What share of S replaced by Se brings the mean nearest-neighbour distance of Li2S (antifluorite) to 2.54 Å? We accept anything within 0.01 Å and find it with PBE calculations in VASP 6.6.1. The list of possible settings is short: 0, 25, 50, 75 and 100 %. Nothing outside that list can be run.

At 100 %, our first calculation comes out at 2.60 Å. Since the first run sat at one end of the range and its value was already too high, there is only one direction left to go. So we move to 50 %, which gives 2.52 Å. Since the results at 50 % and 100 % fall on opposite sides of the target, we go to 75 %, between the two. That gives 2.54 Å. This is close enough to 2.54 Å, and we can stop after three runs.

Here are all the runs described above, in the order they were made.

```json
[
  {"share replaced (%)": 100, "mean nearest-neighbour distance (Å)": 2.60},
  {"share replaced (%)": 50, "mean nearest-neighbour distance (Å)": 2.52},
  {"share replaced (%)": 75, "mean nearest-neighbour distance (Å)": 2.54}
]
```